Task: among 11 crystals that contain germanium, find one whose band gap is 3.47 eV, within 0.10 eV. The band gap comes from rVV10 calculations in VASP, done one at a time. The crystal structures were relaxed beforehand with PBE. The known mean atomic masses of the candidates are listed below.

| candidate | structure | mean atomic mass (u) |
|---|---|---|
| Ge3PbSe2S2 | Imm2 | 80.89 |
| HfSi2GeO8 | I-4m2 | 36.27 |
| SiGe7 | R3 | 67.06 |
| GeC | Pm | 42.32 |
| SiGe2 | Cmcm | 57.78 |
| PtGe3Se2S2 | Imm2 | 79.38 |
| Si2GeN4 | P2_1/m | 26.40 |
| GeO2 | C222_1 | 34.88 |
| AlGeAsSe | P4/mmm | 63.38 |
| Sc2GeTe2Se2 | Imm2 | 82.24 |
| GePbB2O6 | R-3 | 39.74 |

The search relies on a trend seen in earlier results for crystals that contain germanium. Those with a higher mean atomic mass mostly have a smaller band gap.

1. The first calculation, for HfSi2GeO8, gives 1.19 eV.
2. The value lies below the target, so the next candidate needs a lower mean atomic mass. Si2GeN4, with 26.40 u, gives 3.40 eV.

That matches the target of 3.47 eV, so this is the crystal sought. The search stops here.